Task: among 10 crystals of space group P3m1, find one whose density is 5.14 g/cm³, within 0.06 g/cm³. Candidates are computed one after another. We use PET-OMat-S in UPET. We already know the mean atomic mass of every candidate. The table lists these values.

| candidate | mean atomic mass (u) |
|---|---|
| ZrCdSbN | 85 |
| SnC7 | 25 |
| Al2In2As3N | 65 |
| MgCuO2 | 30 |
| Mg4CdS5 | 37 |
| Al2Ga3In3Sb8 | 99 |
| BaHfS3 | 82 |
| Cd2TeSe | 108 |
| Si8Ge3Sn2C3 | 45 |
| Zn8Te3Se4S | 78 |

The choice rests on earlier results for crystals of space group P3m1. There, a higher mean atomic mass mostly comes with a higher density. We start with Si8Ge3Sn2C3. The result is 3.98 g/cm³. The value is too low. We choose BaHfS3, whose mean atomic mass is higher, at 82 u. It returns 5.36 g/cm³. A linear estimate asks for a mean atomic mass of about 76 u. Of the remaining crystals, Zn8Te3Se4S is nearest, with 78 u. This gives 5.12 g/cm³. The result meets 5.14 g/cm³. So this crystal is the answer.